Calculations with PBE+D3 in CP2K are run on 12 crystals that contain silicon in turn. The aim is a bulk modulus of 232.53 GPa. The tolerance is 7.00 GPa.

The following table lists the formation energy of each candidate. These values come from earlier calculations.

```
candidate    structure  formation energy (eV/atom)
SiAs2             Pa-3                       0.025
SiSb2             Pa-3                       0.250
ZnSiN2             R3m                      -0.585
SiSnC2          P6_3mc                       0.466
SiC        zinc blende                      -0.266
SiGeSn2            R3m                       0.119
SiGe2SnO8         Pmmm                      -1.731
SiSnC2             R3m                       0.683
SiGeO4            Pmmm                      -2.066
SiPb3             P3m1                       0.419
SiP2              Pa-3                      -0.198
SiGeSn2          P-4m2                       0.117
```

In earlier results for crystals that contain silicon, the formation energy and the bulk modulus mostly move in opposite directions. Candidates with a higher formation energy are therefore expected to have a lower bulk modulus. This guides the choice.

The first candidate is SiSb2. Its bulk modulus comes out as 57.13 GPa. This result is too low. The next candidate therefore has a lower formation energy. It is SiGe2SnO8, with a formation energy of -1.731 eV/atom. Its result is 202.99 GPa. The value falls short of the target. A crystal with a lower formation energy is chosen next: SiGeO4, at -2.066 eV/atom. It gives 233.40 GPa. This crystal meets the tolerance. The search among candidates is complete.